The question is which of 10 point defects in crystals that contain germanium reaches a maximum gap near the Fermi level of 1.8 eV, give or take 0.1 eV. Each candidate gets its own PBEsol calculation in Quantum ESPRESSO.

From earlier calculations we already know the distance to the site's neighbours for every candidate. The table lists them.

```
candidate,crystal structure,defect,mean distance to neighbours (Å)
Ge2SiN4,I-42d,"Sb-doped, cell of 28 atoms",2.082
SiGeN2O,Cm,25% Al,1.823
SiGeO4,P-42_1m,"Ga-doped, cell of 24 atoms",1.938
Ge3N4,I-43d,"Hf-doped, cell of 28 atoms",2.025
Si2GeO6,C2,12.5% Al,1.746
Hf2GeO6,C222,"Al-doped, cell of 36 atoms",1.751
Si3GeO8,C2/m,11.1% Al,1.872
Ti3GeO8,P2/m,12.5% H,2.050
GeO2,P4_2/mnm,"12.5% F, −1.6% biaxial strain in the (001) plane",2.052
Si3Ge3N8,Imm2,"In-doped, cell of 28 atoms",2.141
```

So to pick the next candidate, we lean on what earlier results show for point defects in crystals that contain germanium: those with a larger distance to the site's neighbours mostly have a smaller maximum gap near the Fermi level.

We start with GeO2 with 12.5% F, and its maximum gap near the Fermi level comes out at 0.9 eV. Too low. Next is Ga-doped SiGeO4, whose distance to the site's neighbours is smaller at 1.938 Å, and it gives 3.2 eV. Fitting a straight line through the last two results, we'd want a distance to the site's neighbours of roughly 2.007 Å. Hf-doped Ge3N4 comes closest among the rest at 2.025 Å. It gives 1.8 eV. So the search stops here: this crystal is the one, found after three runs.